Our target is a minimum direct gap of 2.571 eV for K2Zn6O7 (P4_2/mnm), within 0.004 eV, and the setting to vary is the biaxial strain in the (001) plane. Each run is an HSE06@PBE calculation in GPAW 26.7.0. The crystal structures had already been relaxed with r2SCAN before these calculations were made. The calculations can only be run at a fixed set of settings, however: -2.4, -1.6, -0.8 and 0 %.

We begin at -1.6 %, which yields 2.630 eV. Too high, then. Since one result says nothing about the direction of change, a further run follows at 0 %, producing 2.574 eV. This falls within the tolerance of the target, and the search ends after two runs.